### Sifting through crystals of space group I-42m in pursuit of a given maximum zone-centre phonon frequency without LO shift

The task is to find, among 14 crystals of space group I-42m, one with a maximum zone-centre phonon frequency without LO shift of 305.91 cm⁻¹, give or take 20.00 cm⁻¹. Candidates are calculated one by one with PET-OMAD-S in UPET 0.3.1.

Earlier calculations already give the mean nearest-neighbour distance of each candidate, as the table below shows.

```
candidate,mean nearest-neighbour distance (Å)
In4SbAs2P,2.61
Au3AsS4,2.37
AlIn3As4,2.53
ZrZnCu2S4,2.30
Cs3TaO8,1.89
MgAg2SnS4,2.45
GaAl3N4,1.90
AlIn3Sb4,2.73
CaRu4Sn6,2.65
K3AsS4,2.54
Ga4SbPN2,2.15
TiZnCu2S4,2.27
Li3AsTe4,2.64
Cu2HgGeS4,2.30
```

Earlier results for crystals of space group I-42m show that those with a larger mean nearest-neighbour distance mostly have a lower maximum zone-centre phonon frequency without LO shift, which helps to guide the choice. For Cs3TaO8, the first crystal calculated, the maximum zone-centre phonon frequency without LO shift is 882.02 cm⁻¹. That is too high, so the next candidate should have a larger mean nearest-neighbour distance: AlIn3Sb4, with 2.73 Å. It gives 293.81 cm⁻¹. This is the crystal being sought, so the search ends here.